This search covers 15 films that contain tantalum, and the aim is a density of states near the Fermi level of 1.08 states/eV per atom within 0.03 states/eV per atom. Candidates are calculated one by one with PBEsol in VASP.

Each candidate's mean nearest-neighbour distance, known from earlier calculations, appears in the following table.

```
candidate         crystal structure                     film  mean nearest-neighbour distance (Å)
Ta2VC3(010)                    C2/c                    4.6 Å                               2.0824
Ta7Nb2W5(100)                     –  11 Å, Nb at the surface                               2.7279
TaCu(10-10)                    R-3m                    6.4 Å                               2.6049
Ta2Be(101)                   I4/mcm                    5.7 Å                               2.4351
TaMo(110)                 CsCl type                   13.6 Å                               2.7292
Ti3TaAl6Ni2(100)               P2/m                   20.2 Å                               2.5472
TaAg(001)                    P4/nmm                   18.1 Å                               2.7773
TaNbW2Si8(010)                 Cmm2                    8.0 Å                               2.5305
TaMoC2(11-20)                 P-6m2                    4.4 Å                               2.0778
Ta3Ga2(100)                  P4/mbm                    3.4 Å                               2.6858
TaNb2C3(10-10)                P-3m1                   10.9 Å                               2.1157
YTaSi2(010)                  Pmc2_1                    5.3 Å                               2.5729
TaNb2CN2(001)                  Immm                    9.4 Å                               2.1216
TaW2Mo3(010)                   Cmm2                    9.0 Å                               2.6808
Ta3CN2(010)                    Amm2                    9.2 Å                               2.0473
```

For films that contain tantalum, earlier results point to a link: a larger mean nearest-neighbour distance usually comes with a higher density of states near the Fermi level. The search uses this as a guide.

For TaMoC2(11-20), the first candidate, the density of states near the Fermi level comes out as 0.67 states/eV per atom. The value lies below the target, so the search turns to a larger mean nearest-neighbour distance and takes TaNbW2Si8(010), at 2.5305 Å. This gives 0.51 states/eV per atom. Contrary to expectation, the value for TaNbW2Si8(010) is further from the target, showing that the mean nearest-neighbour distance is not the only factor. The search continues from here. Since the result is below the target, the next candidate has a larger mean nearest-neighbour distance. The choice is TaAg(001) (2.7773 Å), which gives 1.06 states/eV per atom. Its value matches the target of 1.08 states/eV per atom within the tolerance, so the search ends here.